The volume per atom of BeS (zinc blende) as a function of strain along [001] under uniaxial stress

The aim is to find the strain along [001] under uniaxial stress that brings the volume per atom of BeS (zinc blende) to 13.783 Å³, within 0.008 Å³. Each run is a PBEsol+D3(BJ)-ATM calculation in the unnamed plane-wave code. For reference, the available settings are -3, -2, -1 and 0 %, and no others.

At 0 %, the first calculation yields 13.841 Å³. The value so far is too high. Since stretching a crystal usually gives it more volume, the next run moves to -1 %, which gives 13.786 Å³. The value is now close enough to 13.783 Å³, and the search ends after two runs.